Task: among 11 crystals that contain nickel, find one with a formation energy of -0.2718 eV/atom (tolerance 0.0300 eV/atom). Method: PBEsol, in SIESTA, one candidate per run.

The mean atomic mass of each candidate is already known:

| candidate | mean atomic mass (u) |
|---|---|
| FeNi5 (Pmmm) | 58.2 |
| NiTeSe (P3m1) | 88.4 |
| NiAgAsCl (R3m) | 69.2 |
| Co2NiCu2 (Imm2) | 60.7 |
| HfTi2NiSi4 (Pm) | 55.7 |
| Ni3Pd (P-6m2) | 70.6 |
| Fe6NiPt (P4/mmm) | 73.6 |
| Co5Ni3SiGe3 (P3m1) | 59.7 |
| SrNi2O6 (P-31m) | 33.4 |
| Al2NiCu (Heusler) | 44.1 |
| MnCoNiPt (Pmmm) | 91.9 |

Among crystals that contain nickel, a higher mean atomic mass has mostly gone with a higher formation energy in earlier results. The choice of candidate follows this trend.

Starting with Co2NiCu2, the formation energy comes out as 0.1285 eV/atom. Above the target, so the choice moves to a lower mean atomic mass. SrNi2O6 (33.4 u) gives -1.2428 eV/atom. The linear estimate for the mean atomic mass is about 52.7 u, and of the remaining candidates HfTi2NiSi4 comes nearest, with 55.7 u. It gives -0.5962 eV/atom. Below the target, so the choice moves to a higher mean atomic mass. Co5Ni3SiGe3 (59.7 u) gives -0.2669 eV/atom. This crystal is the one sought, and the search ends.